**Finding the share of In replaced by Al that gives InN (zinc blende) the wanted volume per atom**

The goal is to find the share of In replaced by Al at which the volume per atom for InN (zinc blende) comes to 10.5 Å³, within 0.2 Å³. I ran PBEsol calculations in VASP 6.6.1 at several settings. The calculations can only be done at 0, 25, 50, 75 and 100 %. Any answer has to come from that set.

I started at 75 % and got 11.6 Å³. Too high. With only one point it isn't clear which way to move, so I tried 25 % next and got 14.1 Å³.

From the last two runs, a linear estimate gives about 97 %. The next run is at 100 %, the closest setting available, and it gives 10.5 Å³. That sits within the tolerance of the target, so no further runs are needed. Total: three runs.

Here are all the runs described above, in the order I ran them:

```
share replaced (%)  volume per atom (Å³)
75                                  11.6
25                                  14.1
100                                 10.5
```